Question: which of 11 crystals of space group C2 has a minimum direct gap of 1.819 eV, within 0.300 eV? We calculate the minimum direct gap with GLLB-SC in GPAW, one candidate at a time. The geometries come from an earlier relaxation with PBEsol, not from the method used for the values. The mean atomic mass of every candidate is already known:

```
candidate     mean atomic mass (u)
ZrHfSe2S2                     82.0
Ti3GeO8                       28.7
LiAgP2S6                      36.9
Si3GeO8                       23.7
Si3Ge5Sn2                     68.5
SiO2                          20.0
MgHgSnSe2S2                   80.8
Zr3Si3N8                      33.6
CdHg2Te3                     149.4
Al2Ga4SbAs4P                  65.4
Sb4Te3Se3                    110.7
```

Earlier results on crystals of space group C2 link the two properties. Where the mean atomic mass is higher, the minimum direct gap is mostly smaller, and this guides which candidate to try. The first run, for Si3GeO8, gives 8.302 eV. Too high, so we go to a higher mean atomic mass: Sb4Te3Se3 (110.7 u), which gives 0.919 eV. Below target. Next is ZrHfSe2S2, with a lower mean atomic mass of 82.0 u. Result: 3.349 eV. After three runs, the search ends without a match. The rule behind the search, together with the results, puts the mean atomic mass of the wanted crystal between 82.0 u and 110.7 u, and no candidate we have not yet tried lies in that interval. The nearest result was for Sb4Te3Se3, with 0.919 eV.